To see at which biaxial strain in the (0001) plane Si3Sn (P3m1) attains a volume per atom of 23.8 Å³, within 0.1 Å³, we run a sequence of calculations with PW91 in SIESTA 5.4.2. It is worth stating the constraint explicitly: the only settings available for runs are -1.6, -0.8, 0, +0.8 and +1.6 %.

At 0 %, the starting point, the result is 24.4 Å³. The value so far is too high. Since stretching a crystal usually gives it more volume, the next setting should lie on the side this indicates, and so we take −1.6 %, which gives 23.7 Å³. The run at −1.6 % gives 23.7 Å³, close enough to 23.8 Å³, and the search ends after two runs.